Goal: a minimum direct gap of 1.57 eV (tolerance 0.10 eV) among 11 films that contain magnesium. Method: r2SCAN in VASP 6.6.1, one candidate per run. For each candidate, the mean nearest-neighbour distance from earlier calculations is as follows.

| candidate | crystal structure | film | mean nearest-neighbour distance (Å) |
|---|---|---|---|
| MgSiAs2(110) | I-42d | 4.2 Å | 2.3290 |
| MgF2(001) | rutile | 4.5 Å | 1.8859 |
| MgSiO3(11-20) | R3c | 7.3 Å | 1.7225 |
| MgCdSeS(11-20) | P3m1 | 6.2 Å | 2.4665 |
| Mg5ZnO6(100) | C2/m | 12.7 Å | 2.0933 |
| MgZnO2(10-10) | R-3m | 3.5 Å | 1.9763 |
| Mg4HgTe5(100) | I-4 | 5.1 Å | 2.7033 |
| MgHg2Te3(100) | I-4m2 | 6.9 Å | 2.7807 |
| Mg2Sn(111) | antifluorite | 7.9 Å | 2.8730 |
| MgHgTe2(11-20) | R3m | 4.6 Å | 2.7382 |
| MgSiN2(010) | Pna2_1 | 6.5 Å | 1.7670 |

I guide the choice by a trend seen in earlier results for films that contain magnesium: those with a larger mean nearest-neighbour distance mostly have a smaller minimum direct gap.

Starting candidate: Mg4HgTe5(100), result 2.37 eV.

To bring the value down, I picked Mg2Sn(111), with a larger mean nearest-neighbour distance (2.8730 Å), and got 1.60 eV.

This is the crystal the search was meant to find, and no further candidates need checking.